At what biaxial strain in the (0001) plane does the volume per atom of ZrHfSeS3 (P3m1) reach 22.900 Å³, within 0.080 Å³? Calculations with PBE+D3(BJ) in VASP were used to find out. Calculations are available only at the following settings: 0, +1.2, +2.4 and +3.6 %.

At +1.2 %, the starting point, the result is 22.735 Å³.

The value so far is too low. Since stretching a crystal usually gives it more volume, the next setting to try is +2.4 %, which gives 23.151 Å³.

Here the available settings are simply too coarse. The target of 22.900 Å³ falls between neighbouring settings +1.2 % and +2.4 %, and neither result is within the tolerance. Interpolating in a straight line gives about +1.7 %. The closest actual result is 22.735 Å³, for +1.2 %.